# Finding the biaxial strain in the (001) plane that gives CoCu3 (Cmmm) a chosen density

The biaxial strain in the (001) plane is varied until the density of CoCu3 (Cmmm) comes to 9.144 g/cm³, within 0.030 g/cm³. The runs use PET-OMat-S in UPET 0.3.1. Runs can only be done at -1.5, 0, +1.5 and +3 %.

The first setting is +3 %, and it gives 8.606 g/cm³. The current result is too low, and stretching a crystal usually lowers its density. The search therefore continues with 0 %, which gives 8.971 g/cm³. A straight line through the last two runs reaches the target at about -1.4 %. The nearest available setting is -1.5 %, which gives 9.139 g/cm³. This meets the target. At -1.5 % the value is 9.139 g/cm³, close enough to 9.144 g/cm³. It took three runs.